Among 11 crystals that contain tellurium, one with a mean nearest-neighbour distance of 3.25 Å, within 0.03 Å, is wanted. The calculations are done with PET-OMat-S in UPET 0.3.1, candidate by candidate.

Before the search begins, the mean atomic mass is known for every candidate. The table lists these values.

```
candidate             mean atomic mass (u)
Co3TeO6 (R3)                          40.0
Sn4Te3S5 (R3m)                        84.8
CdAg2SnTe3S (Cc)                     107.7
Mg3Zn3TeSe3S2 (P31m)                  58.1
ZnCd4TeS4 (I-4m2)                     77.1
Mg2CdHgTe4 (Cm)                      109.0
TlBiTe2 (R-3m)                       167.1
Pb5Te4S (I4/mmm)                     157.8
Zn4Cd4Te7Se (P3m1)                   105.2
PdTeSe (P3m1)                        104.3
Mn4GeTe5 (R-3m)                       93.0
```

For crystals that contain tellurium, a higher mean atomic mass has mostly gone together with a larger mean nearest-neighbour distance in earlier results, and this helps us decide which candidate to try. We begin with Co3TeO6. Its mean nearest-neighbour distance comes out as 2.00 Å. The value falls short of the target, so we go to a higher mean atomic mass. For TlBiTe2 (mean atomic mass 167.1 u), the result is 3.25 Å. With a result this close to 3.25 Å, this crystal is the answer, found after two runs.